Calculations with PBEsol in VASP 6.6.1 were used to find the biaxial strain in its plane at which GaIn3Se3S (single layer) has a minimum direct gap of 1.99 eV, within 0.04 eV. All structures were first relaxed with PBE, a method other than the one used here. Runs can be performed at -2.4, -1.2, 0, +1.2 and +2.4 %, and at no other setting.

A first calculation at 0 % yielded 1.55 eV. Since one run alone gives no direction and the value was too low, a second run followed at +1.2 %. It yielded 1.34 eV.

Drawing a straight line through the last two results gives about -2.5 % for the target. The closest setting available, -2.4 %, gave 1.99 eV. The run at -2.4 % gave 1.99 eV, which meets the target of 1.99 eV. The search took three runs.